The goal is to find, among 11 films that contain tin, one with an ionisation energy of 7.419 eV to within 0.100 eV. We compute the ionisation energy candidate by candidate, using PBE+D3(BJ) in VASP 6.6.1. For the structures, we used ones already relaxed with PBE, a separate method from the one used here.

We can write down the band gap for each candidate, since earlier calculations already give it:

| candidate | crystal structure | film | band gap (eV) |
|---|---|---|---|
| SnGeSiC(11-20) | P3m1 | 3.8 Å | 0.7 |
| SnSeS(110) | Imma | 10.8 Å | 0.6 |
| Sn3PbO8(010) | Cmmm | 6.9 Å | 0.6 |
| SnSiO4(100) | P-42_1m | 9.1 Å | 1.8 |
| Ca2Zn3SnSb4(10-11) | – | 14 Å, Sn at the surface | 0.4 |
| SnO2(100) | rutile | 7.2 Å | 1.6 |
| GeSnO4(001) | P2/c | 10.1 Å | 0.7 |
| Si2Ge2SnC(010) | Cm | 7.4 Å | 0.3 |
| Ge2SnPb(11-20) | P3m1 | 8.9 Å | 0.2 |
| Ge5Sn5H4(110) | – | 11 Å, H-capped, H at the surface | 0.3 |
| SiSn(100) | Pmma | 10.5 Å, H-capped | 0.8 |

Earlier results for films that contain tin show that those with a larger band gap mostly have a higher ionisation energy, so we use that to choose. The search opens with SiSn(100), with an ionisation energy of 4.516 eV. Below the target. Next is SnSiO4(100), whose band gap is larger at 1.8 eV, giving 7.361 eV. So this is the crystal we were looking for.